The goal here is to find, among 11 elemental crystals, one with a Fermi velocity of 5.64 ×10⁵ m/s, within 0.50 ×10⁵ m/s. Candidates were calculated one after another with PBEsol in the unnamed code.

The mean nearest-neighbour distance of each candidate is known from earlier calculations and listed below.

| candidate | structure | mean nearest-neighbour distance (Å) |
|---|---|---|
| Pt | R-3m | 2.74 |
| Fe | bcc | 2.41 |
| Ir | P4_2/mnm | 2.64 |
| Nb | bcc | 2.83 |
| Sn | bcc | 3.23 |
| Al | hcp | 2.84 |
| Pt | fcc | 2.77 |
| Ir | fcc | 2.71 |
| Ag | fcc | 2.87 |
| Pd | fcc | 2.74 |
| In | I4/mmm | 3.19 |

The choice is guided by earlier results for elemental crystals. In these, crystals with a larger mean nearest-neighbour distance mostly also have a higher Fermi velocity.

1. Starting with Pt (fcc), the calculated Fermi velocity is 4.37 ×10⁵ m/s.
2. That is too low, so a crystal with a larger mean nearest-neighbour distance comes next: Nb, with a mean nearest-neighbour distance of 2.83 Å. It gives 5.68 ×10⁵ m/s.

That settles it. This crystal is the one looked for, after two runs in total.